Progress on matching a set effective electron mass among crystals that contain yttrium

We set out to find which of 11 crystals that contain yttrium has an effective electron mass of 0.64 mₑ, within 0.03 mₑ, calculating the effective electron mass with LDA in SIESTA for one candidate at a time. Before these calculations, the crystal structures had been relaxed with PBE.

The table below lists the band gap of the candidates, taken from calculations carried out earlier.

```
candidate,structure,band gap (eV)
YSc2Al3N6,Cm,0.90
YAl4N5,Immm,1.40
LiYZr2O6,Amm2,3.34
YAlGaN3,Cm,2.29
YSc2AlN4,Cm,0.32
YNbO4,P2/c,3.31
YSc2Al2N5,Immm,0.42
YScAl2N4,Pmm2,0.70
YAl5N6,P3m1,2.53
YAgF4,R-3m,2.19
YScO3,P2/m,3.39
```

Within crystals that contain yttrium, earlier results show the band gap and the effective electron mass rising together for the most part, with a larger band gap mostly meaning a larger effective electron mass, and this informed the order of the search. The search opened with YSc2Al3N6, which gave 0.51 mₑ. With the value below the target, we moved to YAl4N5, whose band gap of 1.40 eV is larger, and found 0.44 mₑ. Contrary to the trend we had relied on, YAl4N5 moved the result away from the target, which tells us that more than the band gap is at work. We went on with the search. Since the value lay below the target, the next candidate was YAlGaN3, which has a larger band gap of 2.29 eV, and its calculation returned 0.65 mₑ. That matches the target of 0.64 mₑ, and the search was complete.